# Formation energy as a criterion for choosing among crystals that contain tantalum

For 13 crystals that contain tantalum, the formation energy is not yet known. The crystal that reaches −0.53 eV/atom, within 0.10 eV/atom, is located by calculating the candidates successively with r2SCAN+rVV10 in the unnamed code.

Each candidate is listed below with its mean atomic mass, a quantity already known:

```
candidate               mean atomic mass (u)
Ba2TaInO6 (P4/mmm)                      66.6
Ti2TaS6 (C2/m)                          52.1
YTaO4 (P2_1)                            55.6
ZrTaNbRu3 (P4mm)                       111.4
Ba2TaRuO6 (Fm-3m)                       65.3
TaFeSe4 (Cm)                            92.1
TaNbAg2O6 (R-3)                         58.6
Ta2BP (R-3m)                           100.9
TiTaRu2 (P2/m)                         107.7
ZrTa6C7 (Immm)                          90.1
Ta2PtP3F3 (Cm)                          78.5
TaNbAl2Pb4O12 (I4/mmm)                  67.4
TaPdSi (P-62m)                         105.2
```

Within crystals that contain tantalum, earlier calculations show that a higher formation energy mostly accompanies a higher mean atomic mass. Candidates are chosen with this in mind.

1. The first candidate is Ta2PtP3F3, for which the formation energy comes out as −1.33 eV/atom.
2. Since the value is too low, TaFeSe4 is calculated next, its mean atomic mass (92.1 u) being higher. The result is −0.54 eV/atom.

Its value lies within the tolerance, and this crystal is accordingly the one that was sought. The search required two runs.